The maximum atomic spin moment should be 6.385 μB, within 0.200 μB. Candidates: 11 crystals that contain zinc, calculated in turn with PBE in VASP 6.6.1.

The candidates and their mean nearest-neighbour distances, as found in earlier calculations, are as follows.

```
candidate    structure  mean nearest-neighbour distance (Å)
MnZnO2            C2/m                                2.171
Mn4ZnO8           C2/m                                1.947
EuZnSe2           R-3m                                2.834
ZnNi2O4         spinel                                1.968
Eu2ZnSe3        I4/mmm                                2.951
Zn2Co3Ni3C2       R-3m                                2.027
EuZn2As2         P-3m1                                2.661
MnZnPI            P3m1                                2.559
CaZnCr4S8        F-43m                                2.415
Zn2CrFe         P4/mmm                                2.613
Zn5CuO6           P31m                                1.998
```

For crystals that contain zinc, earlier results link mean nearest-neighbour distance and maximum atomic spin moment: where the mean nearest-neighbour distance is larger, the maximum atomic spin moment is mostly larger as well. This sets the order of the search.

The search starts at ZnNi2O4, which gives a maximum atomic spin moment of 0.786 μB. Too low. Eu2ZnSe3, whose mean nearest-neighbour distance is 2.951 Å, is larger in mean nearest-neighbour distance and gives 6.488 μB. Result for Eu2ZnSe3: 6.488 μB, which meets the target.